# Picking out a crystal with the right density from crystals of space group P6/mmm

The task is to pick, from 8 crystals of space group P6/mmm, a crystal whose density is 7.27 g/cm³, give or take 0.20 g/cm³. Each candidate is calculated in turn with PBE, using the unnamed plane-wave code.

To guide the search, we can use the mean atomic mass, which is known for all candidates. Here it is:

| candidate | mean atomic mass (u) |
|---|---|
| ZnCl4 | 41.44 |
| Hf2W | 180.27 |
| HgSe2 | 119.51 |
| Ta2AlN3 | 71.82 |
| RbAu2 | 159.80 |
| CaSb3 | 101.34 |
| KTe2C4 | 48.91 |
| Sc3Re | 80.27 |

Earlier results for crystals of space group P6/mmm show that those with a higher mean atomic mass mostly have a higher density as well. We can use this to guide our choice among the candidates.

We start with KTe2C4, whose density comes out as 3.85 g/cm³. Too low, so next comes CaSb3 with a higher mean atomic mass of 101.34 u, giving 5.84 g/cm³. Too low. So the next pick has a higher mean atomic mass. HgSe2, with 119.51 u, gives 7.83 g/cm³. Here the search stops without a result. If we follow the rule that guided it and look at the values gathered so far, the mean atomic mass we are after should be between 101.34 u and 119.51 u. No untried candidate sits inside those bounds. Of all the crystals we computed in three runs, HgSe2 came closest, with a value of 7.83 g/cm³.